Search for the number of layers that gives PbBr2 (Cmce) a target minimum direct gap

The question is at which number of layers the minimum direct gap of PbBr2 (Cmce) reaches 2.56 eV, within 0.02 eV. Calculations with rev-vdW-DF2 in VASP answer it. Calculations can be performed at 1, 2, 3 and 4 layers and at no other setting.

A first run at 3 layers gives 2.60 eV. This is above the target. A second point is needed to see the trend. It is taken at 4 layers and gives 2.55 eV. The target of 2.56 eV is met within the tolerance. The search stops here.